We search 10 crystals of space group P4/mmm for a crystal whose density is 6.6 g/cm³ to within 0.2 g/cm³. Each candidate is calculated separately with PBE, using VASP.

For all candidates, the mean atomic mass is known in advance:

```
candidate  mean atomic mass (u)
La2Al8Ru                  54.07
CaIrSO2                   59.27
MnCdO2                    49.84
MnCoNi6                   58.25
Ti2ZnPt                   89.05
Li2MgAg                   36.51
ZrHf3O8                   62.89
LuY2ClO4                  56.53
NiAg                      83.28
Zr3Mn                     82.15
```

For crystals of space group P4/mmm, earlier results suggest that the density is mostly higher where the mean atomic mass is higher. We use this as a guide. Starting with Zr3Mn, we obtain 7.0 g/cm³. The result is too high. Going to a lower mean atomic mass leads us to ZrHf3O8 (mean atomic mass 62.89 u), with a result of 9.5 g/cm³. With ZrHf3O8, the result moved the wrong way. The rule of thumb is only a rough guide, and the mean atomic mass is not all that matters. We carry on. Since the result is above the target, the next candidate should have a lower mean atomic mass. We choose Li2MgAg (36.51 u), which gives 3.4 g/cm³. We next take MnCdO2, whose mean atomic mass of 49.84 u is closest to the linear estimate of 50.35 u from the last two results. It gives 6.6 g/cm³. That is within the tolerance, so the search ends with this crystal.